This search looks for a crystal with a degree of spin polarisation near the Fermi level of 10.3 %, within 2.0 %, among 12 crystals of space group Pmm2 that contain platinum. The degree of spin polarisation near the Fermi level is calculated with PBEsol in VASP, one candidate at a time. Earlier calculations provide the starting data. The table lists the volume per atom for each candidate.

| candidate | volume per atom (Å³) |
|---|---|
| Fe2CoPt2Ir3 | 13.27 |
| CoNi2Pt | 11.77 |
| Mn2Ni4PdPt | 12.04 |
| CoNi6Pt | 11.07 |
| MnCoPt6 | 14.34 |
| Mn2FeCu4Pt | 12.30 |
| NiPd2Pt | 13.75 |
| FeCoNiPt | 11.94 |
| Fe2CoNi4Pt | 11.27 |
| FeNi2Pt | 11.98 |
| MnFeNi3Pt3 | 12.72 |
| Ni2PdPt | 12.73 |

In earlier results for crystals of space group Pmm2 that contain platinum, the volume per atom and the degree of spin polarisation near the Fermi level mostly move in opposite directions. Candidates with a larger volume per atom are therefore expected to have a lower degree of spin polarisation near the Fermi level. This guides the choice. The first calculation is for MnFeNi3Pt3. The degree of spin polarisation near the Fermi level is 21.9 %. This result is too high. The next candidate therefore has a larger volume per atom. It is Ni2PdPt, with a volume per atom of 12.73 Å³. Its result is 67.1 %. For Ni2PdPt, the value went the wrong way. The volume per atom alone does not determine the result. The search goes on. Since the value is too high, the next crystal needs a larger volume per atom. MnCoPt6 has a volume per atom of 14.34 Å³. Its calculated value is 9.6 %. This crystal is the one that was looked for. The search ends here.